We searched for the pressure that brought the lattice parameter a of Ta3As5 (Pmmm) to 3.161 Å, within 0.004 Å, using PET-MAD-S 1.6 calculations performed with UPET 0.3.1. The grid of settings comprised 0, 4, 8 and 12 GPa only.

The search began at 0 GPa, where the value was 3.242 Å.

The result was too high. It is known that pressure usually shortens the lattice parameters. The search therefore moved to 4 GPa, and this run gave 3.212 Å.

From the last two points, a linear estimate put the target at roughly 10.8 GPa. The closest setting, 12 GPa, was used next and gave 3.161 Å.

With this result inside the tolerance, the search ended.